Search over pressure for the mean nearest-neighbour distance of Y3NbO7 (Cmmm)

This search looks for the pressure that gives Y3NbO7 (Cmmm) a mean nearest-neighbour distance of 2.088 Å, with a tolerance of 0.003 Å. All runs use PW91 in SIESTA. Runs are available only at 0, 5, 10 and 20 GPa.

Starting at 10 GPa gives a value of 2.072 Å. It is known that pressure usually brings the atoms closer together. The value so far being too low, 5 GPa was chosen next and gave 2.087 Å. The value is close enough to the target, so no further run is needed. The search took two runs.